Among 8 crystals that contain silicon, which one has a minimum direct gap of 3.1 eV to within 0.2 eV? I find out by calculating candidates one by one with LDA, in SIESTA. The structures used here had been relaxed beforehand with PBE, not with the method of the calculations themselves.

The mean atomic mass of each candidate is already known and is listed below.

<table>
<tr><th>candidate</th><th>mean atomic mass (u)</th></tr>
<tr><td>Cr2MoSi6 (C222)</td><td>40.94</td></tr>
<tr><td>Si3Ge (P3)</td><td>39.22</td></tr>
<tr><td>RbAlSiO4 (P6_3)</td><td>29.22</td></tr>
<tr><td>SiO2 (Ima2)</td><td>20.03</td></tr>
<tr><td>ZnSiN2 (R3m)</td><td>30.37</td></tr>
<tr><td>ZnSi2SnO7 (C2)</td><td>32.02</td></tr>
<tr><td>CsAlSiO4 (P6_3)</td><td>36.00</td></tr>
<tr><td>Si2SnO6 (C222)</td><td>30.10</td></tr>
</table>

Among crystals that contain silicon, a higher mean atomic mass has mostly gone with a smaller minimum direct gap in earlier results. I let this guide which candidate to try. Cr2MoSi6 comes first and gives 0.4 eV. The result stays under the target, so the next candidate should have a lower mean atomic mass. For ZnSiN2, with 30.37 u, I get 0.8 eV. Since the result lies below the target, I choose a candidate with a lower mean atomic mass. It is SiO2 (20.03 u), and the result is 6.7 eV. To bring the value down I take Si2SnO6, whose mean atomic mass of 30.10 u is higher. It yields 3.1 eV. So this is the crystal the search was meant to find.